### Selection by surface energy from films with (10-10) faces

For 14 films with (10-10) faces I look for a surface energy of 2.4 J/m², allowing 0.1 J/m². The surface energy is calculated in VASP with LDA, one candidate after another. I list the mean nearest-neighbour distance of each candidate as found in earlier calculations.

```
candidate        crystal structure    film  mean nearest-neighbour distance (Å)
SmTe(10-10)              NiAs type   3.8 Å                               3.0661
CuPtSn2(10-10)               P-3m1  14.2 Å                               2.6068
TiO(10-10)                   P-62m   7.1 Å                               1.9897
AgAuSn2(10-10)               P-3m1   7.4 Å                               2.7334
GaAs(10-10)               wurtzite   6.9 Å                               2.3855
TaVC2(10-10)                  R-3m   4.4 Å                               2.0058
HfTi2CN2(10-10)              P-3m1   5.3 Å                               1.9477
GaP(10-10)                wurtzite   6.6 Å                               2.2782
AlN(10-10)                wurtzite  16.1 Å                               1.8464
MoN(10-10)               NiAs type  10.0 Å                               2.1025
MgSn2Br6(10-10)              P-31m   6.1 Å                               2.6664
LiCu2Sn(10-10)            P6_3/mmc  10.9 Å                               2.4424
Hf2CN(10-10)                 P-3m1   5.4 Å                               2.1702
CrSb(10-10)              NiAs type  10.1 Å                               2.6399
```

Among films with (10-10) faces, a larger mean nearest-neighbour distance has mostly gone with a lower surface energy in earlier results. I let this guide which candidate to try. GaP(10-10) comes first and gives 0.8 J/m². To bring the value up I take AlN(10-10), whose mean nearest-neighbour distance of 1.8464 Å is smaller. It yields 2.5 J/m². That meets the target: AlN(10-10) gives 2.5 J/m², after two runs in all.